For LaLuO3 (P3m1), we search for the pressure that yields a mean nearest-neighbour distance of 2.20 Å, allowing a deviation of 0.01 Å. Each trial is a calculation with PBE+D3(BJ) in Quantum ESPRESSO. The calculations, however, can only be carried out at 0, 4, 8 and 16 GPa, and at no other settings.

Starting at 0 GPa, we obtain 2.25 Å. The result up to this point is too high. It is known that pressure usually brings the atoms closer together, so the setting has to be shifted accordingly, and with 8 GPa the calculation gives 2.23 Å. From the last two points, a straight line hits the target at about 20.0 GPa. Running at 16 GPa, as close as the settings allow, yields 2.20 Å. This lies within the tolerance of the target, so the search ends here.

For reference, every run discussed so far is collected in the following table, in the order in which it was carried out.

| pressure (GPa) | mean nearest-neighbour distance (Å) |
|---|---|
| 0 | 2.25 |
| 8 | 2.23 |
| 16 | 2.20 |